For Mg2Sn2As3 (R3m), we looked for the biaxial strain in the (10-10) plane at which the volume per atom was 22.70 Å³, give or take 0.05 Å³. We ran PET-OMAD-S in UPET at one setting after another. We restricted ourselves to -3, -2, -1 and 0 %, because no calculations could be carried out at any other setting.

Our first run was at 0 %. It gave 22.84 Å³.

At this point the value was too high. We knew that stretching a crystal usually gives it more volume, so we chose -2 % as the next setting, on the side that this pointed to. It gave 22.37 Å³.

A linear estimate from the last two runs put the target near -0.6 %. We used -1 %, the closest setting we could take, and obtained 22.61 Å³.

Neither -1 % nor 0 % gave a result within the tolerance, although the target of 22.70 Å³ fell between them, and no setting lay between these two. The best we could do was -1 %, at 22.61 Å³. Drawing a straight line between the two results, we estimated that the target would be reached at about -0.6 %.